## Screening of crystals of four elements by formation energy

The question is which of 14 crystals of four elements has a formation energy of -1.6233 eV/atom, within 0.1000 eV/atom. Candidates were calculated one after another with BEEF-vdW using VASP. The following table gives the mean nearest-neighbour distance of the candidates, taken from earlier calculations.

```
candidate    structure  mean nearest-neighbour distance (Å)
AlGaIn2Se4       I-42m                                 2.64
Ca2ScTaO6        Fm-3m                                 2.17
Ni4WMo3O16          C2                                 1.88
TaW2CN2             Cm                                 2.20
Ca6SiGeO2       P4/mmm                                 2.57
TiAlWMo           P4mm                                 2.73
Sc2TaN3O          Immm                                 1.96
BaNaZr2O6       P4/mmm                                 2.28
ZnCu2GeTe4         I-4                                 2.63
Ni4WMo3Se16         C2                                 2.46
WMo2Te4Se2        P3m1                                 2.68
K2TaNbO6         Fm-3m                                 2.19
Sr2SiGeO6       P4/mmm                                 2.02
Cu4SiGeTe6          Cm                                 2.59
```

In the search, use was made of the tendency, seen in earlier results for crystals of four elements, of a larger mean nearest-neighbour distance to go mostly with a higher formation energy.

A value of -0.1911 eV/atom was obtained for the first candidate, ZnCu2GeTe4. A crystal with a smaller mean nearest-neighbour distance was needed after this high value, and TaW2CN2, at 2.20 Å, was calculated, giving -0.4539 eV/atom. Too high a result led to the choice of a crystal with a smaller mean nearest-neighbour distance, namely Ni4WMo3O16 (1.88 Å), which yielded -1.6153 eV/atom. This crystal is thus the one that was looked for, and no further candidates were calculated.